We want to find the share of N replaced by As at which Ga2InN3 (Cmc2_1) has a volume per atom of 12.764 Å³, allowing 0.600 Å³ either way. Each run is a calculation with PET-OMat-S in UPET. Runs are available at 0, 16.7, 50, 83.3 and 100 % and at no other settings.

The first run, at 100 %, gives 25.694 Å³. The value from the first run, made at the end of the range, is too high. The remaining settings all lie on one side, so 50 % comes next. It yields 18.587 Å³. The straight line through our last two points crosses the target near 9 %. Running at 16.7 %, the closest setting, gives 14.839 Å³. Since the last step helped but fell short, the next run is at 0 %, further along. It gives 13.079 Å³. This lies within the tolerance, so we are done.